The task is to find the thickness of a film with (001) faces that brings the net spin moment per atom of Fe2Si (I4/mmm) to 1.421 μB, within 0.020 μB. Each run is a calculation with r2SCAN in the unnamed code. All crystal structures had been optimized with PBEsol before the calculations. The calculations are limited to the settings 4.4, 8.8, 13.2 and 17.6 Å.

We begin at 13.2 Å. The result is 1.310 μB. This is too low. One run alone does not tell us which way to go, so we try 4.4 Å. It gives 1.603 μB.

The results at 4.4 Å and 13.2 Å bracket the target. The next run is at 8.8 Å, between the two. This gives 1.408 μB. The value matches the target within the tolerance. The search is complete after three runs.